CdS (wurtzite): vary shear strain between [0001] and [1-100] until the isotopically pure lattice thermal conductivity at 300 K is 12.22 W/(m K) (tolerance 0.03 W/(m K)). Calculated with PET-OMat-S+D3(BJ) using UPET. Runs are available only at 0, +0.75, +1.5 and +2.25 %.

Start at 0 %. Result: 13.57 W/(m K). Result of the first run is above the target. That run already sat at the limit of the range, so the search can only move one way. +0.75 % gives 12.32 W/(m K). Still short of the target. Further on at +2.25 % gives 12.12 W/(m K). Estimate by straight line: +1.50 %. Next run at +1.5 %: 12.24 W/(m K). This is within the tolerance around the target of 12.22 W/(m K), so the search ends here after four runs.

The runs so far are listed below in chronological order.

```
strain (%)  lattice thermal conductivity at 300 K, single isotopes (W/(m K))
0                                                                      13.57
0.75                                                                   12.32
2.25                                                                   12.12
1.5                                                                    12.24
```